To find which of 13 crystals of four elements reaches a formation energy of −1.2974 eV/atom within 0.1000 eV/atom, the formation energy is calculated for one candidate after another with MACE-MPA-0+D3(BJ) in MACE 0.3.16. Previously calculated volume per atom for each candidate:

```
candidate    structure  volume per atom (Å³)
VCu3SeS3           R3m                19.280
BaSrZr2O6       P4/mmm                14.852
TiSnSeS3          P3m1                21.615
LaTaPb2O6         C2/m                15.488
CaSn3Se3S        Pm-3m                25.889
Li3Al2GaS6          C2                19.099
MgZnCd2Se4          Pm                26.643
Cs2HgS2O6         R-3m                18.687
ZrHfBr4Cl4          P2                30.111
Zn2Cd2TeSe3       Fmm2                27.074
Cs2Pb2Br5Cl     I4/mmm                41.031
BaSrZr2O6         Cmcm                14.660
SrCaZr2O6       P4/mmm                14.365
```

Trend from earlier results, limited to crystals of four elements: larger volume per atom, mostly higher formation energy. Candidates are picked accordingly. Run 1 is Li3Al2GaS6. Its formation energy is −1.0881 eV/atom. To bring the value down, LaTaPb2O6 is taken next, with a smaller volume per atom of 15.488 Å³. It gives −2.5284 eV/atom. From the last two points, a linear estimate points to a volume per atom of roughly 18.574 Å³. Cs2HgS2O6, with 18.687 Å³, is the nearest candidate left. Its result is −1.5889 eV/atom. The search stops here with no match. For the volume per atom, the results so far and the search rule give a range of 18.687 Å³ to 19.099 Å³, which contains no untried candidate. In total, three runs were made, and the closest was Li3Al2GaS6 with −1.0881 eV/atom.